A target volume per atom among crystals of space group Cmmm

The aim is to find which of 11 crystals of space group Cmmm has a volume per atom of 33.0 Å³, within 0.9 Å³. The volume per atom is calculated for one candidate at a time with PBE in VASP 6.6.1. The mean atomic mass is already known for each candidate and is listed in the table below.

| candidate | mean atomic mass (u) |
|---|---|
| CaAu4 | 165.59 |
| IrSe4 | 101.62 |
| ZrTi3C4 | 35.36 |
| OsH2 | 64.08 |
| NbTeS4 | 58.12 |
| BiN | 111.49 |
| Al2Si | 27.35 |
| Si2B | 22.33 |
| MgCd4S3 | 71.27 |
| ScTa3F | 121.36 |
| SiGe3 | 61.49 |

Among crystals of space group Cmmm, a higher mean atomic mass has mostly come with a larger volume per atom in earlier results. The search used this to decide which candidate to try.

1. Starting with Si2B, the calculated volume per atom is 13.7 Å³.
2. The value lies below the target. The next candidate, BiN, has a higher mean atomic mass of 111.49 u and gives 23.7 Å³.
3. Too low, so a crystal with a higher mean atomic mass is tried: CaAu4, at 165.59 u, which gives 32.8 Å³.

This is within the tolerance, and the search ended after three runs with this crystal.